GaIn2Sb2P (I-4m2): finding the strain along [001] under uniaxial stress that gives the wanted mean nearest-neighbour distance

We look for the strain along [001] under uniaxial stress at which the mean nearest-neighbour distance of GaIn2Sb2P (I-4m2) reaches 2.6214 Å, within 0.0004 Å, and answer this with PET-OMAD-S calculations in UPET. We restrict the search to -2, -1, 0, +1 and +2 %, since the setup allows runs at these settings only.

The first run, at 0 %, gives 2.6170 Å. The result so far is too low. Since stretching a crystal usually moves its atoms apart, the search moves to +1 %, which gives 2.6191 Å.

The last two runs define a straight line that meets the target at roughly +2.1 %. We take +2 %, the nearest available setting, and obtain 2.6214 Å. The value is close enough to 2.6214 Å, so no further runs follow.

All runs so far appear in the following table in the order in which they were made.

```
strain (%)  mean nearest-neighbour distance (Å)
0                                        2.6170
1                                        2.6191
2                                        2.6214
```